Searching crystals of three elements for a target band gap

Among 15 crystals of three elements, we seek one whose band gap is 5.27 eV, within 0.20 eV. Calculations with PBE+D3(BJ) in VASP 6.6.1 check the candidates one at a time. The atom positions and cell shapes come from an earlier relaxation with r2SCAN.

The mean atomic mass of every candidate is already known. The table lists it.

| candidate | mean atomic mass (u) |
|---|---|
| Ga2HgSe4 (I-4) | 94 |
| SrCaSi4 (P2/c) | 40 |
| H4BrN (P-43m) | 16 |
| Hg3TeS2 (P3m1) | 132 |
| AlIn3N4 (P6_3mc) | 53 |
| Al2AsP (Cm) | 40 |
| ZnGeP2 (I-42d) | 50 |
| AlGa2As3 (Imm2) | 65 |
| CuPN2 (I-42d) | 31 |
| ZnCd3Te4 (Pm-3m) | 114 |
| Li2SiO3 (Cmc2_1) | 15 |
| LiZn3Ag4 (Im-3m) | 79 |
| CsTlCl3 (Fm-3m) | 89 |
| Cu3AuSn4 (C2) | 108 |
| Be4Se3S5 (P1) | 36 |

Earlier results for crystals of three elements show a pattern. Those with a higher mean atomic mass mostly have a smaller band gap. This guides the choice of the next candidate.

The first candidate is Hg3TeS2. Its band gap comes out at 0.00 eV. To bring the value up, we need a lower mean atomic mass. Li2SiO3 has 15 u and gives 5.40 eV. That is close enough to 5.27 eV. The search among the crystals ends here.